For Mg2SiGeN4 (Pc), the pressure giving a volume per atom of 10.87 Å³ within 0.03 Å³ is sought by calculation (r2SCAN, the unnamed code). The calculations can be done at 0, 2.5, 5 and 10 GPa and at no other settings.

Initial setting 0 GPa. Result: 11.15 Å³. Value too high at this point. Because pressure lowers the volume per atom, the correction points toward 5 GPa. Run at 5 GPa: 10.85 Å³. That meets the target 10.87 Å³ within tolerance. Search stopped after two runs. The interpolated setting for exactly 10.87 Å³ is about 4.67 GPa.